Finding the share of In replaced by Ga that gives In8SbAsP6 (Cm) a target lattice parameter b

This search asks at which share of In replaced by Ga the lattice parameter b of In8SbAsP6 (Cm) reaches 4.10 Å, within 0.02 Å. MACE-MPA-0 calculations in MACE answer it. For this question, the data set offers runs at 0, 25, 62.5, 75 and 100 % and nowhere else.

We start at 100 % and obtain 3.96 Å. A value that is too low at the outermost setting leaves only one direction open. The search therefore tries 62.5 % next and obtains 4.09 Å. The search stops at 62.5 %, where the value of 4.09 Å meets the target of 4.10 Å.